# Thickness of a film with (10-10) faces required for a given band gap of KAgBr2 (P-3m1)

At which thickness of a film with (10-10) faces does the band gap of KAgBr2 (P-3m1) equal 2.69 eV, within 0.01 eV? r2SCAN calculations in VASP are used to answer this. Runs are available at 3.7, 7.3, 11 and 14.7 Å and at no intermediate or further settings.

Starting at 14.7 Å, the calculated value is 2.62 eV. The first run used a setting at one end of the available range, and the result was too low. Only settings on one side are therefore left, and 7.3 Å was run next. It gave 2.85 eV. The target falls between the values at 7.3 Å and 14.7 Å. The intermediate setting 11 Å gives 2.69 eV. This meets the target within the tolerance. The search stops here, with three runs made in total.